**Ni (fcc): adjusting the isotropic strain to reach a given pressure**

Our question concerns Ni (fcc): what isotropic strain brings its pressure to 47.3 GPa, give or take 0.4 GPa? To find out, we run r2SCAN calculations in the unnamed code. The calculations in this exercise can only be run at the following settings: -4.87, -4.79, +3.67 and +4.54 %.

We begin with a run at +3.67 %, which gives −18.0 GPa. Our current result is too low, and we know that compressing the lattice raises the pressure. This tells us which side of the range to search, and the next run, with −4.87 %, gives 47.1 GPa. That is close enough to the target of 47.3 GPa, and the search stops after two runs.